The question addressed here is which of 14 crystals of space group Fm-3m reaches a density of 3.83 g/cm³, with a tolerance of 0.20 g/cm³. It is answered by calculating the density with PBEsol in VASP 6.6.1, candidate by candidate.

The table below gives the known mean atomic mass for every candidate.

| candidate | mean atomic mass (u) |
|---|---|
| Mn3Si | 48.2 |
| Li3Rh | 30.9 |
| K3Li | 31.1 |
| ZnSnI6 | 118.2 |
| ZrPbI6 | 132.5 |
| Ca3Mg | 36.1 |
| SnTe3 | 125.4 |
| Cs2InAgBr6 | 96.8 |
| ScTaPb2O6 | 73.6 |
| Ba3Mg | 109.1 |
| ZrF6 | 29.3 |
| CaGeH6 | 14.8 |
| AlCu3 | 54.4 |
| Sr3Mg | 71.8 |

Among crystals of space group Fm-3m, earlier results indicate that a higher mean atomic mass mostly goes with a higher density. The choice of candidates follows this trend.

The first candidate is ZnSnI6, whose density comes out as 4.23 g/cm³. With the value too high, Ba3Mg is chosen next for its lower mean atomic mass of 109.1 u. The calculation returns 3.94 g/cm³. This is close enough to the target of 3.83 g/cm³, and the search concludes with this crystal after two runs.